For WMo3S8 (P-6m2), we want to find the strain along [11-20] under uniaxial stress at which the transverse strain comes to -0.308 %, within 0.030 %. We answer this with calculations using PET-OMat-S+D3(BJ) in UPET 0.3.1. We cannot choose any setting we like here. The only ones we can run are -1.5, -0.75, +0.75 and +1.5 %.

The first run, at +0.75 %, gives -0.136 %. At this point the result is too high. Here a basic fact helps us: a crystal that is stretched in one direction usually shrinks across it. Following it, we choose +1.5 % for the next run and obtain -0.288 %. We have reached -0.308 % within the tolerance, and the search ends here.